Exercise: which of 11 crystals of three elements has an effective electron mass of 0.5 mₑ, within 0.1 mₑ? The effective electron mass is calculated with PBEsol+D3 in SIESTA 5.4.2, one candidate at a time.

Earlier calculations give the minimum direct gap of each candidate. They are listed below.

| candidate | minimum direct gap (eV) |
|---|---|
| Zn2In2O5 (P6_3/mmc) | 0.854 |
| NaClO3 (P2_1/m) | 4.749 |
| In4Se3S (C2/m) | 0.404 |
| CdSnO3 (R-3) | 0.993 |
| Zn5Te4Se (I-4) | 1.360 |
| LaAlS3 (R-3c) | 1.258 |
| CaSn2O5 (C2/c) | 1.589 |
| AlBN2 (P-4m2) | 2.934 |
| CaPb2O5 (C2/c) | 0.461 |
| GaAgTe2 (I-42d) | 0.392 |
| MgZnO2 (P3m1) | 1.858 |

To choose, we look at earlier results for crystals of three elements. There, a larger effective electron mass mostly goes with a larger minimum direct gap.

Start with Zn2In2O5. Its effective electron mass is 0.1 mₑ. The value is below the target. The next candidate should have a larger minimum direct gap. We take MgZnO2, whose minimum direct gap is 1.858 eV. The result is 0.2 mₑ. The result lies below the target. So we turn to AlBN2, which has a larger minimum direct gap of 2.934 eV. Its value is 0.4 mₑ. The search ends here, since this crystal is the one we looked for.